Finding the strain along [010] under uniaxial stress that gives Si2CSO (Cc) a chosen volume per atom

The question for Si2CSO (Cc) is at which strain along [010] under uniaxial stress its volume per atom reaches 15.56 Å³, within 0.02 Å³. We answer it with SevenNet-l3i5+D3(BJ) calculations in SevenNet. We cannot choose the setting freely, because runs are possible only at -2.4, -1.6, -0.8 and 0 %.

Our first run is at 0 %. It gives 15.65 Å³. As stretching a crystal usually gives it more volume, and the present value is too high, the search moves towards -0.8 %. With this setting we obtain 15.56 Å³. The result therefore meets the target of 15.56 Å³ within the tolerance, and we end the search.